Volume per atom of In2AsP (P-4m2) as a function of strain along [001] under uniaxial stress

Which strain along [001] under uniaxial stress gives In2AsP (P-4m2) a volume per atom of 26.914 Å³, to within 0.020 Å³? Calculations with SevenNet-l3i5+D3(BJ) in SevenNet 0.13.0 are used to find out. Consider only -2, -1, 0, +1 and +2 %, since runs at any other setting are not possible here.

Start with 0 %. The result is 27.048 Å³. The current result is too high. It is known that stretching a crystal usually gives it more volume. The search therefore moves to -2 %, which gives 26.884 Å³. The target lies between the results at -2 % and 0 %. The next run is therefore at -1 %, between them. It gives 26.965 Å³. The search ends without a setting that meets the target 26.914 Å³. The results for the neighbouring settings -2 % and -1 % bracket it, yet both lie outside the tolerance. Setting -2 % comes closest, with 26.884 Å³. By linear interpolation, the target would be reached at about -1.6 %.

The runs described above are listed below in the order in which they were made.

<table>
<tr><th>strain (%)</th><th>volume per atom (Å³)</th></tr>
<tr><td>0</td><td>27.048</td></tr>
<tr><td>-2</td><td>26.884</td></tr>
<tr><td>-1</td><td>26.965</td></tr>
</table>